Using r2SCAN in GPAW, we calculate the maximum gap near the Fermi level of 8 point defects in crystals that contain oxygen one by one until we find a value within 0.10 eV of 4.55 eV.

Previous calculations provide the distance to the site's neighbours for every candidate:

| candidate | crystal structure | defect | mean distance to neighbours (Å) |
|---|---|---|---|
| LiTaO3 | R-3 | 25% W | 1.9879 |
| Ba2TiSnO6 | Fm-3m | Pb-doped, cell of 40 atoms | 2.1435 |
| YAlO3 | R32 | 25% Ti | 2.0900 |
| SiGe3O8 | P2/m | 12.5% Cl | 2.5603 |
| CsClO3 | P2_1/m | 25% Se | 1.6637 |
| MgCr2O4 | I4_1/amd | Bi-doped, cell of 28 atoms | 2.1831 |
| TiGeO4 | I4_1/a | Nb-doped, cell of 24 atoms | 2.1022 |
| ZnO | zinc blende | 6.25% N | 1.9292 |

Earlier results for point defects in crystals that contain oxygen show that those with a larger distance to the site's neighbours mostly have a smaller maximum gap near the Fermi level. We use this to guide the choice of the next candidate.

Run 1: YAlO3 with 25% Ti, giving 2.69 eV. To bring the value up toward the target, we try a smaller distance to the site's neighbours. CsClO3 with 25% Se, at 1.6637 Å, gives 4.62 eV. That meets the requirement, and this crystal is the one the search was after. The search took two runs.